### Dependence of the volume per atom of Co3RhSi4 (R3) on the biaxial strain in the (0001) plane and search for a target value

For Co3RhSi4 (R3), the biaxial strain in the (0001) plane is sought at which a volume per atom of 12.449 Å³ is obtained, with a tolerance of 0.010 Å³. All runs were carried out with GFN1-xTB in tblite. The settings accessible to the calculations are restricted to 0, +0.8, +1.6 and +2.4 %.

At 0 %, a value of 12.202 Å³ is obtained. It is known that stretching a crystal usually gives it more volume. With the value so far too low, +1.6 % was therefore calculated next, giving 12.368 Å³. The last two runs define a straight line that meets the target near +2.38 %. The closest setting that can be used is +2.4 %, which gives 12.451 Å³. This result meets the target within the tolerance. The search was accordingly concluded, three runs having been made in all.